### Identifying a crystal with a prescribed transverse speed of sound among crystals that contain lanthanum

The question considered here is which of 14 crystals that contain lanthanum reaches a transverse speed of sound of 2.11 km/s to within 0.06 km/s. Calculations in UPET 0.3.1 with PET-OMat-S address it, candidate by candidate. The following table lists the known mean atomic mass of each candidate.

```
candidate             mean atomic mass (u)
LaYRh2As2 (Pmm2)                      97.2
NaLaPI (P4/mmm)                       79.9
LaZnAuBi2 (P3m1)                     163.8
LaLuFe4 (F-43m)                       89.5
Ca3LaIn4 (I-4m2)                      89.8
La4AlFe3O12 (Im-3m)                   47.1
NaLaSbI (P4/mmm)                     102.6
NaLaAsI (P4/mmm)                      90.9
Li2La2GaSi2 (Cmc2_1)                  59.7
LiLaAg (P-6m2)                        84.6
LaSn3 (Cu3Au type)                   123.8
LaY (R-3m)                           113.9
LaYCo6Sn4 (P6/mmm)                    88.0
La2MnCoO6 (Fm-3m)                     48.8
```

As earlier results for crystals that contain lanthanum show, those with a higher mean atomic mass mostly have a lower transverse speed of sound, and this relationship informs the order in which candidates are examined.

As the first candidate, NaLaSbI is calculated, yielding a transverse speed of sound of 1.91 km/s.

The result is below the target, which points to a crystal with a lower mean atomic mass. For NaLaAsI, with a mean atomic mass of 90.9 u, the value obtained is 2.11 km/s.

The deviation from the target lies within the tolerance. This crystal is accordingly the one sought, found after two runs.